# Searching crystals that contain oxygen for a target minimum direct gap

The aim is a minimum direct gap of 5.83 eV, within 0.20 eV, among 15 crystals that contain oxygen. Each candidate gets its own GLLB-SC calculation in GPAW 26.7.0. Before these calculations, all crystal structures had been relaxed with PBEsol. Already available for every candidate is the mean atomic mass, listed here.

```
candidate,structure,mean atomic mass (u)
LiGaO2,R-3m,27.2
ZrGeO4,P-4m2,38.0
WBi2O6,Cmce,77.5
TaInN2O,C2/m,68.0
GeTe2O6,P2_1/c,47.1
K2TaNbO6,Amm2,44.8
ZrHfGeSnO8,Pm,49.1
YScTa2O8,P2,52.0
Si2SnO6,C222,30.1
ZrSnPb2O6,Pmm2,72.0
ZrSi2O6,C222,27.0
HfPbO3,P4mm,86.7
LiTaGeO5,C2/c,42.6
TiO2,P3_221,26.6
SiGeO4,P6_3mc,27.5
```

Previous data on crystals that contain oxygen link a higher mean atomic mass to a smaller minimum direct gap in most cases, and that steers which candidate comes next.

A first calculation on ZrGeO4 returns 2.86 eV. With the value too low, TiO2 comes next for its lower mean atomic mass of 26.6 u, and it gives 5.95 eV. This is the crystal we were looking for, so the search stops here.